At which biaxial strain in the (10-10) plane does the maximum zone-centre phonon frequency without LO shift of GaSb (wurtzite) reach 217.7 cm⁻¹, within 0.8 cm⁻¹? We answered this with calculations using PBEsol in GPAW. The available runs are restricted to -2, -1, 0, +1 and +2 %, and intermediate settings were not computed.

At -2 %, the starting point, the result is 233.4 cm⁻¹. With the first run at an extreme setting giving too high a value, there was only one way to go, and -1 % was run next, giving 228.3 cm⁻¹.

From a straight line through the two latest points, the target should lie at about +1.1 %. The closest setting, +1 %, gives 219.7 cm⁻¹. The change was in the right direction but too small, and the next run, at +2 %, goes further. It gives 217.6 cm⁻¹. That is close enough to the target, 217.7 cm⁻¹, and the search stops here after four runs.